Among 10 films with (110) faces, we seek one with a surface energy of 1.90 J/m² to within 0.05 J/m², calculating the surface energy with rigid-ion Morse in LAMMPS for one candidate at a time.

For each candidate, the mean nearest-neighbour distance is already available from earlier calculations and is reported below.

| candidate | crystal structure | film | mean nearest-neighbour distance (Å) |
|---|---|---|---|
| SiGeO4(110) | I4_1md | 6.5 Å | 1.689 |
| SnO2(110) | Pbcn | 7.3 Å | 1.988 |
| Li2GeO3(110) | Cmc2_1 | 9.5 Å | 1.776 |
| Mg3ZnO4(110) | P4/mmm | 10.7 Å | 2.098 |
| SnSiO4(110) | I4_1/amd | 11.6 Å | 1.688 |
| BaO(110) | rock salt | 7.8 Å | 2.701 |
| Zn2SiO4(110) | I-42d | 9.9 Å | 1.696 |
| Mg3Zn2O5(110) | I4/mmm | 8.6 Å | 2.088 |
| GeSnO4(110) | I4_1md | 4.6 Å | 1.807 |
| Al2O3(110) | C2/m | 5.7 Å | 1.729 |

Among films with (110) faces, previous calculations show that a larger mean nearest-neighbour distance generally accompanies a lower surface energy. The selection is informed by this correlation.

We begin with SnSiO4(110), for which the surface energy is 2.13 J/m². With the value too high, a larger mean nearest-neighbour distance is sought, and Li2GeO3(110) (1.776 Å) is selected. It returns 0.86 J/m². A linear estimate based on the two latest results gives a mean nearest-neighbour distance of about 1.704 Å. The closest remaining crystal, Zn2SiO4(110) (1.696 Å), yields 1.41 J/m². The result is below the target, so SiGeO4(110), with a smaller mean nearest-neighbour distance of 1.689 Å, is calculated next and gives 1.87 J/m². Agreement with 1.90 J/m² is achieved within the tolerance, identifying this crystal as the one sought.